Calculations with r2SCAN in VASP 6.6.1 locate the biaxial strain in the (100) plane at which the density of TiTa (P4/nmm) comes to 10.62 g/cm³, accepting a deviation of 0.02 g/cm³. We compute this quantity only at -3, -1.5, 0, +1.5 and +3 %.

We start at 0 % and obtain 10.74 g/cm³. The value so far is too high. Since stretching a crystal usually lowers its density, the next run uses +1.5 %, which gives 10.62 g/cm³. With this value inside the tolerance around the target of 10.62 g/cm³, the search concludes.